Among 11 crystals that contain aluminium, we want one whose longitudinal speed of sound is 6.0 km/s, within 0.2 km/s. The longitudinal speed of sound is calculated for each candidate in turn, with HSE06 in VASP.

We already have the mean atomic mass for all candidates, as shown in the table.

| candidate | structure | mean atomic mass (u) |
|---|---|---|
| Sr2NbAlO6 | Fm-3m | 39.11 |
| Al4CN2O | I-42m | 20.49 |
| Ca2NbAlO6 | Fm-3m | 29.60 |
| Al2CuAuSe4 | I-4 | 78.80 |
| AlCuTe2 | I-42d | 86.43 |
| Mg2Al3GaO8 | R-3m | 23.38 |
| NbAlPb2O6 | Fm-3m | 63.03 |
| AlGa2Ag3S6 | P31m | 56.87 |
| Al2CuAgTe4 | I-4 | 91.97 |
| AlAgHg2Te4 | I-42m | 130.80 |
| MgAl2O4 | spinel | 20.32 |

For crystals that contain aluminium, earlier results point to a trend: as the mean atomic mass goes up, the longitudinal speed of sound mostly goes down. So a higher mean atomic mass suggests a lower longitudinal speed of sound, and we pick accordingly. Starting with AlAgHg2Te4, we get a longitudinal speed of sound of 3.1 km/s. We fell short, so the next pick has a lower mean atomic mass. That is Al2CuAgTe4, with 91.97 u, giving 3.8 km/s. That is too low, so we move to a crystal with a lower mean atomic mass: NbAlPb2O6, at 63.03 u. It gives 6.1 km/s. That matches the target of 6.0 km/s, and the search ends with this crystal.